For Hf2CN (R-3m), runs with PBEsol in VASP search for the biaxial strain in the (0001) plane that brings the mean nearest-neighbour distance to 2.259 Å, within 0.002 Å. Sampling is restricted to -3, -2, -1 and 0 %, with nothing in between.

With 0 % as the starting point, the value is 2.271 Å. So far the result is too high. Because stretching a crystal usually moves its atoms apart, the search turns to −2 %. The run there gives 2.250 Å. Following a straight line through the last two runs leads to about −1.1 %. At −1 %, nearest to that, the result is 2.260 Å. This falls within the tolerance, so the search for 2.259 Å ends with three runs.